The question was which share of S replaced by Se brings the lattice parameter b of VReS4 (single layer) to 5.6395 Å, give or take 0.0100 Å. I answered it with PET-OMat-S runs in UPET 0.3.1. Keep in mind that the settings are limited to 0, 25, 50, 75 and 100 %.

The first run, at 0 %, gave 5.4502 Å. Since the first setting sits at the edge of the range and fell short, only one direction is open. I ran 50 % next. The result is 5.5668 Å. A linear estimate from the last two runs puts the target near 81 %. I used 75 %, the closest setting available. The result was 5.6377 Å. This lies within the tolerance of the target. The search took three runs.